Which of 12 crystals of space group R3 has a Debye temperature of 339 K, within 10 K? The Debye temperature is calculated with MACE-MPA-0 in MACE, one candidate at a time. The mean atomic mass of each candidate is already known:

| candidate | mean atomic mass (u) |
|---|---|
| HfTiCd2O6 | 54.7 |
| Ni3RuSi3Ge | 54.3 |
| Pt3RuSi3Ge | 105.4 |
| Mg2NbGeO6 | 31.0 |
| Li2TaAsO6 | 36.6 |
| Pd3RuSi3Ge | 72.2 |
| GaCuSiSnO6 | 37.6 |
| Mg2Zn2Ge3SnO12 | 35.4 |
| ZnCdGe2O6 | 41.9 |
| LiAuIr2O6 | 68.4 |
| ScAl2GaSe6 | 64.2 |
| Sc3Ga2InN6 | 39.4 |

Earlier results for crystals of space group R3 show that those with a higher mean atomic mass mostly have lower values of Debye temperature. This guides the choice.

First comes LiAuIr2O6, which gives 317 K. The value is too low, so HfTiCd2O6 is tried next for its lower mean atomic mass of 54.7 u. It gives 342 K. That meets the target of 339 K, and the search stops after two runs.